# Finding the biaxial strain in the (0001) plane at which CoRu4 (R-3m) reaches a target density of states near the Fermi level

Find the biaxial strain in the (0001) plane at which CoRu4 (R-3m) has a density of states near the Fermi level of 1.35 states/eV per atom, within 0.01 states/eV per atom. The runs use PBE in VASP. Runs are possible only at -2.4, -1.2, 0, +1.2 and +2.4 %.

Run 1, at 0 %, gives 1.30 states/eV per atom. One run below the target fixes no direction, so a second is made at −1.2 %, giving 1.26 states/eV per atom.

A linear estimate gives about +1.5 %. The nearest setting that can be run is +1.2 %. It gives 1.33 states/eV per atom. By a straight line through the last two runs, the target lies at about +1.9 %. Running +2.4 %, the closest available, yields 1.35 states/eV per atom. Close enough to 1.35 states/eV per atom, within the tolerance. Done.

The table below collects each run in turn, from first to last.

| strain (%) | DOS within 0.2 eV of the Fermi level (states/eV per atom) |
|---|---|
| 0 | 1.30 |
| −1.2 | 1.26 |
| 1.2 | 1.33 |
| 2.4 | 1.35 |